# Screening sheets that contain nitrogen for a target energy above the bulk

Out of 13 sheets that contain nitrogen, the goal is one with an energy above the bulk of 0.591 J/m², within 0.020 J/m². Candidates are calculated one after another with PBE+D3(BJ) in VASP.

From earlier calculations we already know the layer spacing of each candidate:

```
candidate       form  layer spacing (Å)
NbWI2N2     2 layers             5.9952
InPN2       3 layers             7.1961
LaNbN2Cl2   2 layers             9.2229
H6CNF       3 layers             4.4953
ZrTiN2Cl2   3 layers             7.9408
HfPbPN      2 layers             7.2889
ZrHf3N4Cl4  2 layers             9.2015
NbAlBr2N2   2 layers             5.6541
ZrHfI2N2    3 layers            10.4053
NbWN2Cl2    2 layers             5.5875
BiAsN2F2    2 layers             6.1524
MgSe3N      2 layers             6.3811
VSbN2Cl2    2 layers             9.1969
```

A rule of thumb from earlier work on sheets that contain nitrogen: where the layer spacing is larger, the energy above the bulk is mostly lower. This guides the choice here.

I started with ZrHfI2N2, which gives 0.361 J/m². That is too low, so the next candidate should have a smaller layer spacing: ZrTiN2Cl2, with 7.9408 Å. It gives 0.282 J/m². So ZrTiN2Cl2 didn't follow the trend. Its result is further off, and the layer spacing is evidently not all that counts. To bring the value up, the next candidate needs a smaller layer spacing. That is H6CNF, with 4.4953 Å, which gives 0.584 J/m². So this crystal is the one, found after three runs.